We run VASP 6.6.1 with r2SCAN at several values of the share of Zn replaced by Hg until the lattice parameter a of ZnS (wurtzite) lies within 0.020 Å of 3.885 Å. We restrict the calculations to the settings 0, 25, 50, 75 and 100 %, since the setup admits no others.

The first run, at 0 %, gives 3.804 Å. The first run uses the outermost setting and returns a value that is too low, so every remaining candidate lies on one side of it. The next run uses 25 % and gives 3.891 Å. The result meets the target of 3.885 Å within the tolerance, so the search stops here. We interpolate between the runs and find 3.885 Å at about 23.3 %.